Crystals that contain sodium: selection by band gap

To identify which of 10 crystals that contain sodium had a band gap of 2.163 eV within 0.100 eV, the candidates were calculated individually with PBE in GPAW. The calculations used structures that had previously been relaxed with PBEsol.

The candidates are listed below together with their mean atomic mass, which was known in advance.

| candidate | structure | mean atomic mass (u) |
|---|---|---|
| Na2MgSn | P6_3/mmc | 47.2 |
| NaZnF3 | Pnma | 29.1 |
| CsNaPb2I6 | P4/mmm | 133.2 |
| NaBiS2 | Fdd2 | 74.0 |
| Na2CO3 | C2/m | 17.7 |
| Na3AsS3 | R3c | 34.3 |
| NaLaSn2O6 | I-42m | 49.5 |
| Na8GeSnO6 | P1 | 29.5 |
| CsNaPb2Cl6 | P4/mmm | 78.3 |
| Na4IrRuO6 | C2 | 40.1 |

For crystals that contain sodium, previous results indicated that the mean atomic mass and the band gap mostly moved in opposite directions, those with a higher mean atomic mass having a smaller band gap. This informed the selection. The first calculation, for Na4IrRuO6, yielded 0.200 eV. To raise the result, a candidate with a lower mean atomic mass was selected, namely Na2CO3 (17.7 u). It gave 4.116 eV. A linear estimate based on the last two results gave a mean atomic mass of about 28.9 u. The candidate NaZnF3, with 29.1 u, was closest and resulted in 3.832 eV. As the value exceeded the target, the next candidate was Na3AsS3, whose mean atomic mass was higher at 34.3 u. The result was 2.175 eV. This result identified the crystal that had been sought, after four runs.